Search for the biaxial strain in the (0001) plane that yields a specified density of states near the Fermi level in TaV2MoO6 (R3)

For TaV2MoO6 (R3), the biaxial strain in the (0001) plane is sought at which a density of states near the Fermi level of 0.45 states/eV per atom is obtained, with a tolerance of 0.01 states/eV per atom. All runs were carried out with LDA in SIESTA. The geometries were not relaxed in these calculations but had been optimized earlier with r2SCAN. The settings accessible to the calculations are restricted to -1.6, -0.8, 0 and +1.6 %.

The search is started at 0 %, which yields 0.54 states/eV per atom. The result exceeds the target. The direction of change cannot be inferred from one run alone, so a second run is made at -1.6 %. It gives 0.45 states/eV per atom. This is within the tolerance of the target, 0.45 states/eV per atom, and the search was ended after two runs.